### Screening films that contain germanium for a chosen ionisation energy

Which of these 11 films that contain germanium has an ionisation energy of 5.889 eV, within 0.100 eV? To answer that, the candidates were calculated one at a time with TPSS in VASP. The structures were not relaxed with the same method. That step had been done with PBEsol beforehand. From earlier calculations, the band gap of each candidate is already known:

| candidate | crystal structure | film | band gap (eV) |
|---|---|---|---|
| GeSnO4(100) | Cmmm | 12.9 Å | 0.920 |
| Y2HfGeO7(010) | Cm | 9.3 Å | 3.977 |
| TiGeO4(001) | P2_1/c | 9.8 Å | 2.174 |
| Si3Ge2(110) | C2/m | 7.7 Å, H-capped | 1.544 |
| GeSe(11-20) | R3m | 15.7 Å | 0.597 |
| GeSe2(010) | Fdd2 | 21.6 Å | 1.582 |
| Ge2TeS(010) | Cm | 8.0 Å | 0.821 |
| Ge4SnTe4Se(11-20) | R3m | 6.3 Å | 0.440 |
| GeSnTeSe(110) | P4mm | 11.8 Å | 0.647 |
| SiGe3(10-10) | P6_3mc | 13.7 Å, H-capped | 0.689 |
| SiGeO4(100) | P2_1 | 4.4 Å | 4.325 |

Among films that contain germanium, a larger band gap has mostly gone with a higher ionisation energy in earlier results. I used that to guide the choice.

1. Starting with GeSnTeSe(110), the calculated ionisation energy is 4.301 eV.
2. The result is below the target. I therefore moved to a crystal with a larger band gap, namely TiGeO4(001) (2.174 eV), which gives 6.816 eV.
3. Drawing a straight line through the last two points, the target should lie near a band gap of 1.611 eV. The closest remaining candidate is GeSe2(010) at 1.582 eV, which gives 5.910 eV.

That is close enough to 5.889 eV, so the search stops with this crystal.